### Setting the pressure so that PbZrO3 (Amm2) has the required lattice parameter c

Task: determine the pressure for which the lattice parameter c of PbZrO3 (Amm2) equals 5.9173 Å to within 0.0050 Å, using LDA calculations in VASP 6.6.1. We may carry out runs at 0, 1.5, 3 and 6 GPa and at no intermediate or additional settings.

The first run, at 0 GPa, gives 5.9458 Å. The value so far is too high. Since pressure usually shortens the lattice parameters, the next setting to try is 3 GPa, which gives 5.8916 Å. A straight line through the two latest results meets the target near 1.6 GPa, so the next run is at 1.5 GPa: 5.9173 Å. That lies within the tolerance, and the search is complete after three runs.